Goal: among 8 crystals that contain caesium, find one whose effective electron mass is 0.667 mₑ within 0.040 mₑ. Calculations use RPBE in SIESTA 5.4.2, one crystal at a time.

Earlier calculations give the band gap of each candidate. They are listed below.

| candidate | band gap (eV) |
|---|---|
| CsRbPtCl6 (F-43m) | 1.910 |
| Cs2LaTlCl6 (Fm-3m) | 3.914 |
| Cs2TaNbO6 (P4/mmm) | 1.256 |
| Cs6TeSF2 (Fm-3m) | 1.778 |
| CsLaNF (R3m) | 1.788 |
| Cs2CdHgCl6 (Fm-3m) | 0.854 |
| CsScWMoO8 (P3m1) | 3.621 |
| Cs2PbCl6 (Fm-3m) | 1.084 |

Earlier results show a trend for crystals that contain caesium. A larger band gap usually comes with a larger effective electron mass. We choose candidates with this in mind.

The first candidate is CsRbPtCl6. Its effective electron mass comes out as 1.173 mₑ. Too high. Next is CsLaNF, whose band gap is smaller, at 1.788 eV. The result is 0.681 mₑ. This crystal fits, and the search is done after two runs.